We look for the strain along [010] under uniaxial stress that gives ZnSiO3 (Ibam) a uniaxial stress of -0.330 GPa, to within 0.040 GPa, using PBEsol in VASP. The setup allows runs at -1, -0.5, +0.5 and +1 % and at no other settings.

We begin with -0.5 %, which yields -0.162 GPa. We know that more stretching needs more tensile stress. With the value too high, the next setting is -1 %, and it returns -0.337 GPa. The value is close enough to -0.330 GPa, so the search closes after two runs.